I wanted to know at which pressure the lattice parameter c of CdCu2SnSe4 (I-42m) reaches 11.3521 Å, within 0.0100 Å. I answered this with calculations using PET-OMat-S in UPET. I can only run the calculation at the following settings: 0, 1, 2 and 4 GPa.

My first run was at 1 GPa, and the result is 11.5511 Å. So far the value is too high. Since pressure usually shortens the lattice parameters, I moved to 2 GPa, which gives 11.4789 Å. Taking the last two runs and joining them by a straight line gives about 3.8 GPa for the target. Running 4 GPa, the closest available, gives 11.3452 Å. The result meets the target of 11.3521 Å within the tolerance, so the search ends after three runs.